Setting the volume per atom of LuYGa2In4 (Pmm2) through the biaxial strain in the (001) plane

The question is at which biaxial strain in the (001) plane the volume per atom of LuYGa2In4 (Pmm2) reaches 22.450 Å³, within 0.050 Å³. I answer it with PBEsol calculations in VASP. I can run the calculations at 0, +1, +2 and +3 % and at no other settings.

At +1 %, the first run comes out at 22.071 Å³.

At this point the result is too low, and stretching a crystal usually gives it more volume. That points to +2 %, and the run there gives 22.329 Å³.

That is the right direction, but not yet far enough. At +3 %, further on, I get 22.594 Å³.

Although 22.450 Å³ falls between the results for the neighbouring settings +2 % and +3 %, neither of them comes within the tolerance, so the search ends without a match. Of the two, +2 % comes closest with 22.329 Å³, and interpolating linearly between them puts the target near +2.5 %.